The question considered is which biaxial strain in the (001) plane brings the density of TiWSi4 (Amm2) to 6.867 g/cm³, with a tolerance of 0.010 g/cm³. It is answered by PET-OMat-S calculations in UPET. The search is restricted to the computed settings, namely -3.6, -2.4, -1.2 and 0 %.

At 0 %, the initial calculation yields 6.714 g/cm³. As stretching a crystal usually lowers its density, and the value obtained so far was too low, the search continued with −2.4 %. The result was 6.866 g/cm³. As the result falls within the tolerance, the search is complete.